Search among 15 films that contain aluminium for a band gap of 4.770 eV, tolerance 0.090 eV. Method: LDA in Quantum ESPRESSO, one candidate per run. Mean nearest-neighbour distance for each candidate, known from earlier calculations:

| candidate | crystal structure | film | mean nearest-neighbour distance (Å) |
|---|---|---|---|
| Al2Cu(100) | I4/mcm | 11.9 Å | 2.46 |
| Al2O3(0001) | – | 9 Å, Al at the surface | 1.78 |
| AlB3As2P2(11-20) | R3m | 8.5 Å | 2.00 |
| Al4InSbAs4(010) | Imm2 | 8.2 Å | 2.47 |
| NbAlO4(010) | Cmmm | 9.7 Å | 1.88 |
| Al2Ga5In3N10(11-20) | – | 8 Å, Al at the surface | 1.90 |
| TiAl2(010) | Cmmm | 6.0 Å | 2.69 |
| ScAlN2(110) | – | 8 Å, Sc at the surface | 2.05 |
| ZrAlRu2(110) | – | 8 Å, Zr at the surface | 2.56 |
| Al2Ru(110) | antifluorite | 8.2 Å | 2.46 |
| AlSb(110) | zinc blende | 10.8 Å | 2.63 |
| SrAlAg2Sb(100) | I4mm | 8.9 Å | 2.69 |
| MgAl2Ru3(110) | – | 12 Å, Mg at the surface | 2.54 |
| Al2CoRu(001) | P2_1 | 4.7 Å | 2.37 |
| Al2CO(11-20) | P-6m2 | 6.9 Å | 1.91 |

Guide for the choice: among films that contain aluminium, a larger mean nearest-neighbour distance has mostly come with a smaller band gap in earlier results.

1. First candidate: Al2Cu(100). Its band gap is 0.000 eV.
2. Below target. Next candidate: Al2O3(0001), whose mean nearest-neighbour distance is smaller at 1.78 Å. Result: 4.812 eV.

This is the crystal that was looked for. The search ends after two runs.